Goal: an effective hole mass of 0.49 mₑ ± 0.09 mₑ among 11 crystals that contain gallium. Candidates are calculated one by one (r2SCAN, VASP 6.6.1). Before these calculations, the structures were relaxed using PBE.

Band gap for each candidate, from earlier calculations:

| candidate | structure | band gap (eV) |
|---|---|---|
| GaInP2 | P3m1 | 1.0 |
| AlGa5N6 | P31m | 2.5 |
| Al2GaSb3 | Imm2 | 1.0 |
| Al2Ga2SbAs3 | Pm | 0.6 |
| NbGaO4 | Cmmm | 2.0 |
| Ga2B3PN4 | Imm2 | 1.3 |
| Ba4TaGaO8 | C2/m | 3.5 |
| Sc2AlGaN4 | Cm | 1.5 |
| Ga2InBiO6 | R3 | 2.3 |
| Al3Ga2InSb6 | C2 | 0.7 |
| Al2Ga2SbAs3 | Cm | 0.9 |

The choice is guided by earlier results for crystals that contain gallium: a larger band gap mostly means a larger effective hole mass.

Start with Al2Ga2SbAs3 (Pm): 0.14 mₑ. The result is too low. Al2Ga2SbAs3 (Cm), with the larger band gap of 0.9 eV, follows and gives 0.14 mₑ. Too low, hence Ga2B3PN4, with band gap 1.3 eV, which is larger. It gives 0.39 mₑ. A straight line through the last two results puts the target at a band gap of about 1.5 eV. Nearest among those left is Sc2AlGaN4 (1.5 eV), which gives 0.45 mₑ. This crystal is therefore the answer, found after four runs.